Task: find the pressure at which the density of BAs (zinc blende) reaches 5.483 g/cm³, within 0.020 g/cm³. Calculations with PBE in ABINIT 10.8.3 answer this. Runs are possible only at 0, 2.5, 5 and 10 GPa.

Starting at 0 GPa yields 5.121 g/cm³. So far the result is too low, and pressure raises the density. That points to 5 GPa, which gives 5.306 g/cm³. By a linear estimate, the target lies near 9.8 GPa. The next run uses the nearest setting, 10 GPa, and returns 5.473 g/cm³. This lies within the tolerance. Done in three runs.